Search for the strain along [11-20] under uniaxial stress that gives BN (R3m) a target minimum direct gap

The question is at which strain along [11-20] under uniaxial stress the minimum direct gap of BN (R3m) reaches 4.622 eV, within 0.005 eV. Calculations with LDA in Quantum ESPRESSO 7.5 answer it. The set of accessible settings is limited to -2, -1, 0, +1 and +2 %.

The first setting is +2 %. It yields 4.522 eV.

Run 1 used the outermost setting. The value was below the target. Settings past this end do not exist. The search therefore continues inward with +1 %. This run gives 4.559 eV.

By a straight line through the last two points, the target lies near -0.7 %. -1 % is the nearest setting available. It yields 4.607 eV.

Drawing a straight line through the last two runs puts the target at about -1.6 %. The run is made at -2 %, as close as possible. It gives 4.620 eV.

This lies within the tolerance. The search ends after four runs.